# Finding the pressure that gives VC (rock salt) a chosen maximum zone-centre phonon frequency without LO shift

For VC (rock salt), the task is to locate the pressure that gives a maximum zone-centre phonon frequency without LO shift of 607 cm⁻¹, with a tolerance of 3 cm⁻¹. The runs are done with PBEsol in ABINIT. Runs exist for 0, 5, 10, 15 and 20 GPa and for no other settings, so the question has to be answered on this grid.

The search begins at 15 GPa, where the value is 621 cm⁻¹. That is too high, and a single run does not show which way to move, so a second run follows at 5 GPa. It gives 589 cm⁻¹. A straight line through the last two runs reaches the target at about 10.6 GPa. The nearest setting available is 10 GPa, which gives 605 cm⁻¹. This meets the target. The setting sought is 10 GPa, with 605 cm⁻¹, found after three runs.